The aim is to find which of 10 films with (010) faces has a minimum direct gap of 2.6 eV, within 0.1 eV. The minimum direct gap is calculated with PBEsol in the unnamed code, one candidate at a time. The mean nearest-neighbour distance of each candidate is known from earlier calculations:

```
candidate	crystal structure	film	mean nearest-neighbour distance (Å)
ScGe2SbTe5(010)	Cm	5.9 Å	2.7483
SrSnS3(010)	Pnma	3.9 Å	2.4872
RbTlTe(010)	Pnma	7.7 Å	3.2084
TaAlO4(010)	Pbcn	16.9 Å	1.8544
VTlO3(010)	Pbcm	16.4 Å	1.8895
Ga2HgSe2(010)	C2/m	5.6 Å	2.5218
SrSO3(010)	P2_1/m	7.9 Å	1.7323
Ga4CdBi4S(010)	R3m	6.6 Å	2.6222
AlGaIn3As5(010)	Cm	8.4 Å	2.4997
AlAsN2O(010)	Cc	8.7 Å	1.7281
```

Among films with (010) faces, a larger mean nearest-neighbour distance has mostly gone with a smaller minimum direct gap in earlier results. The search uses this as a guide.

First, TaAlO4(010) is calculated: 3.3 eV. Too high, so we move to a larger mean nearest-neighbour distance: VTlO3(010), with 1.8895 Å, gives 2.7 eV. With the target of 2.6 eV met within tolerance, this crystal ends the search. In total, two runs were made.